A crystal with a target maximum zone-centre phonon frequency without LO shift from a set of crystals of space group Cm

The aim is to find which of 13 crystals of space group Cm has a maximum zone-centre phonon frequency without LO shift of 300 cm⁻¹, within 20 cm⁻¹. The maximum zone-centre phonon frequency without LO shift is calculated with SevenNet-0 in SevenNet, one candidate at a time.

The table lists the mean nearest-neighbour distance of the candidates, taken from earlier calculations.

```
candidate,mean nearest-neighbour distance (Å)
Sc3FeBC3,1.889
Si3Sn2,2.481
Zr3GeO8,2.008
Hf2Ti3MoN6,2.123
Al7As2P3N2,2.181
Ti2Al3Cu,2.650
Cu2HgSiTe3S,2.431
Mg2Zn5O7,1.997
TaNb5C3N3,2.192
Mg6Te3SeS2,2.580
YAl2InO6,1.962
YScAl2N4,2.075
Sc2TiSiO7,1.791
```

Among crystals of space group Cm, a larger mean nearest-neighbour distance has mostly gone with a lower maximum zone-centre phonon frequency without LO shift in earlier results. The search uses this as a guide. We start with Sc3FeBC3, which gives 1041 cm⁻¹. Since the value exceeds the target, Ti2Al3Cu follows, with a larger mean nearest-neighbour distance (2.650 Å) and a result of 309 cm⁻¹. This lies within tolerance, so this crystal is the one sought.